Finding the share of Na replaced by Li that gives NaBr (rock salt) the wanted lattice parameter a

To find at which share of Na replaced by Li the lattice parameter a of NaBr (rock salt) comes to 5.944 Å, within 0.030 Å, we ran calculations with PBEsol in VASP 6.6.1. The available settings are limited to 0, 25, 50, 75 and 100 %, and no runs are possible between or beyond them.

Starting at 50 %, the calculation gives 5.706 Å.

This is too low, and one run alone does not show which way to go, so a second run is made at 0 %. It gives 5.931 Å.

That is within the accepted range of the target, so the search finishes here.